A search among crystals of space group Pmmm for a given formation energy

Which of 11 crystals of space group Pmmm has a formation energy of -2.186 eV/atom, within 0.100 eV/atom? The formation energy is calculated with r2SCAN in GPAW, one candidate at a time. Each candidate is listed below with its mean atomic mass, which is already known.

| candidate | mean atomic mass (u) |
|---|---|
| HfTi2V2Si3 | 57.5 |
| Zr2HfSiO8 | 43.1 |
| Si2GeSnO8 | 31.3 |
| CsGeI2Br | 107.8 |
| Ti2SiGe | 49.1 |
| CsPbI2Br | 134.8 |
| Zr2SiGeTe8 | 108.7 |
| Ta3WC4 | 96.8 |
| CsSnI2Br | 117.1 |
| KAlAgF5 | 33.6 |
| CdHg2SnTe4 | 142.8 |

In earlier results for crystals of space group Pmmm, the formation energy is mostly higher when the mean atomic mass is higher. This relation is used to select the next candidate.

The first candidate is CsPbI2Br, with a calculated formation energy of -1.394 eV/atom. Too high. Moving to a lower mean atomic mass, the next candidate is CsGeI2Br (107.8 u), with a result of -1.118 eV/atom. With CsGeI2Br, the result moved away from the target instead of toward it. The mean atomic mass evidently does not account for everything, and the search continues. With the result too high, the search turns to a lower mean atomic mass. HfTi2V2Si3, with 57.5 u, gives -0.402 eV/atom. For HfTi2V2Si3, the result departed from the target, in contrast to the expected trend. This shows that the mean atomic mass alone does not decide the result. The search continues. With the result too high, the search turns to a lower mean atomic mass. Si2GeSnO8, with 31.3 u, gives -2.163 eV/atom. This matches the target within the tolerance, so this crystal is the one sought.